## Tuning the density of Cu2AgSn (Pm) by strain along [001] under uniaxial stress

The density of Cu2AgSn (Pm) is to reach 8.955 g/cm³, within 0.004 g/cm³, by choice of the strain along [001] under uniaxial stress. Runs use PBE in VASP. No settings other than 0, +1.2, +2.4 and +3.6 % are available for runs.

At 0 % the result is 8.982 g/cm³.

The current value is too high. It is known that stretching a crystal usually lowers its density. The next setting is therefore +2.4 %, giving 8.928 g/cm³.

Taking the last two runs as a straight line, the target falls at about +1.2 %. The closest setting available, +1.2 %, yields 8.957 g/cm³.

The result is within the tolerance, and the search stops.